There are 12 crystals that contain strontium. We need one with an elastic constant C12 of 72.0 GPa within 2.0 GPa. Each candidate is run separately with rigid-ion Morse in LAMMPS.

Earlier runs already give the volume per atom for all candidates. See the table.

| candidate | structure | volume per atom (Å³) |
|---|---|---|
| Sr2ZrSnO6 | P4/mmm | 14.0 |
| SrZnO2 | P4/mmm | 13.9 |
| Ba2SrO3 | P-3m1 | 19.5 |
| SrCaZr2O6 | P4/mmm | 14.2 |
| Sr3MgO4 | P4/mmm | 15.5 |
| Sr2ZrSnO6 | P4mm | 14.0 |
| BaSrZr2O6 | P4/mmm | 14.6 |
| SrCaTi2O6 | P4/mmm | 11.7 |
| SrTiFe2O6 | R3 | 11.4 |
| BaSr2TiSn2O9 | P-3m1 | 13.2 |
| BaSrTiSnO6 | F-43m | 13.1 |
| Sr3Ti2SnO9 | P4/mmm | 12.5 |

The choice follows a trend seen in earlier results. For crystals that contain strontium, those with a larger volume per atom mostly have a lower elastic constant C12.

1. First candidate: Sr3Ti2SnO9. Its elastic constant C12 is 109.0 GPa.
2. Above target. Next candidate: Sr3MgO4, whose volume per atom is larger at 15.5 Å³. Result: 70.9 GPa.

This is the crystal in question, and the search is done.